Which of 14 films that contain zinc has an electron affinity of 4.16 eV, within 0.05 eV? To answer this, the candidates are calculated one at a time with PBE+D3 in SIESTA. All structures had first been relaxed with PBEsol. The table below lists the band gap of each candidate. These values come from earlier calculations.

| candidate | crystal structure | film | band gap (eV) |
|---|---|---|---|
| Zn5Se2S3(11-20) | R3m | 7.7 Å | 2.8 |
| ZnCd3Se2S2(11-20) | R3m | 4.1 Å | 2.4 |
| MgZn2Cd2Te5(010) | Imm2 | 8.9 Å | 2.0 |
| ZnHgTeSe(11-20) | P3m1 | 6.5 Å | 1.7 |
| Zn5Te4Se(100) | Imm2 | 4.2 Å | 2.9 |
| MgZnO2(110) | P4/mmm | 8.5 Å | 1.5 |
| MgZn2CdO4(11-20) | P3m1 | 6.6 Å | 1.6 |
| ZnHgO2(11-20) | P3m1 | 5.0 Å | 1.6 |
| Li2ZnGeO4(010) | C2/m | 7.3 Å | 2.4 |
| ZnCdNCl(11-20) | R3m | 6.9 Å | 1.2 |
| ZnSnO3(0001) | R-3 | 4.7 Å | 2.8 |
| MgZn3SeS3(010) | Cm | 3.9 Å | 3.6 |
| ZnSnSb2(110) | I-42d | 4.4 Å | 0.6 |
| Zn2TeSe(11-20) | R3m | 8.3 Å | 2.1 |

Among films that contain zinc, the band gap and the electron affinity mostly move in opposite directions. So a larger band gap points to a smaller electron affinity. This guides the next choice.

1. MgZnO2(110) is the first candidate. Its electron affinity is 2.95 eV.
2. This is too low. So the next candidate should have a smaller band gap. It is ZnSnSb2(110), with a band gap of 0.6 eV. It gives 4.12 eV.

The value is close enough to 4.16 eV. This crystal is therefore the answer.